## Tuning the mean nearest-neighbour distance of W2Mo2Se5S3 (P3m1) through the pressure

The aim of this part of the work was to locate the pressure for which the mean nearest-neighbour distance of W2Mo2Se5S3 (P3m1) equals 2.4546 Å within a tolerance of 0.0010 Å. The calculations were carried out with PBE+D3(BJ) in the unnamed code. Since runs are possible only at 0, 2, 4, 6 and 8 GPa, the answer is restricted to these values.

An initial calculation at 0 GPa yields 2.4682 Å. It is known that pressure usually brings the atoms closer together. As the current result was too high, this pointed to 2 GPa as the next setting, and the run there gave 2.4608 Å. Drawing a straight line through the last two points suggests that the target is reached at roughly 3.7 GPa. At the nearest available setting, 4 GPa, the calculation yields 2.4541 Å. The result is thus within the tolerance, and the search concluded after three runs in total.